The question addressed here is at which pressure the density of La3Al2FeO9 (P4/mmm) reaches 6.900 g/cm³, within 0.020 g/cm³, and it is answered by PET-OMat-S calculations in UPET 0.3.1. Calculations are available only at 0, 4, 8 and 12 GPa, so the answer can be given only in terms of these settings.

At 0 GPa, the initial run produces 6.613 g/cm³.

The present value is too low. Given that pressure raises the density, the appropriate step is towards 4 GPa, and the run at that setting returned 6.764 g/cm³.

A linear estimate from the two latest runs gives about 7.6 GPa for the target, and the nearest available setting, 8 GPa, produces 6.895 g/cm³.

No further calculation is required, as this result already lies within the tolerance.